We search 9 crystals with the spinel structure for a longitudinal speed of sound of 7.690 km/s, allowing 0.100 km/s. One candidate at a time is calculated with PBEsol in VASP.

The table below lists the mean atomic mass of every candidate, known beforehand.

| candidate | mean atomic mass (u) |
|---|---|
| SiSn2N4 | 45.9 |
| ZnIn2O4 | 51.3 |
| HfZn2O4 | 53.3 |
| ZnGa2O4 | 38.4 |
| MgRh2O4 | 42.0 |
| In2NiS4 | 59.5 |
| ZnAl2O4 | 26.2 |
| Mg2SiSe4 | 56.1 |
| Sc2ZnO4 | 31.3 |

For crystals with the spinel structure, earlier results link mean atomic mass and longitudinal speed of sound: where the mean atomic mass is higher, the longitudinal speed of sound is mostly lower. This trend guides the choice. The first candidate is Mg2SiSe4, with a longitudinal speed of sound of 4.948 km/s. The result is too low. With a lower mean atomic mass of 31.3 u, Sc2ZnO4 is next and gives 7.726 km/s. This crystal is the one sought, and the search ends.